Search for a given band gap among crystals that contain cadmium

The aim is to identify, among 11 crystals that contain cadmium, a crystal whose band gap is 0.682 eV within 0.050 eV. Calculations with WC in PySCF are performed on one candidate at a time. The atomic positions and cell shapes were taken from earlier relaxations carried out with PBE.

The mean atomic mass of each candidate is already known and is listed in the following table.

```
candidate                   mean atomic mass (u)
CdPbTeSe (R3m)                               132
RbCdCl3 (cubic perovskite)                    61
In2CdSe4 (I-42m)                              94
K2CdSiSe4 (I-4)                               67
In2CdSe4 (Ama2)                               94
Cs2Cd2I3Cl3 (P-4m2)                           98
BaCd2P2 (P-3m1)                               85
In2CdSe4 (I-4)                                94
In2CdSe4 (Aem2)                               94
ZnCdSeS (Pmm2)                                72
Tl2Cd2I3Cl3 (P-4m2)                          112
```

In crystals that contain cadmium, a higher mean atomic mass has usually been associated with a smaller band gap. This observation, limited to crystals that contain cadmium, guides the order in which candidates are examined.

The first candidate is K2CdSiSe4, and its band gap comes out at 1.853 eV. Because this value is above the target, the next calculation concerns Tl2Cd2I3Cl3, whose mean atomic mass is higher, at 112 u. It returns 0.700 eV. With this value the search is complete, as this crystal meets the requirement.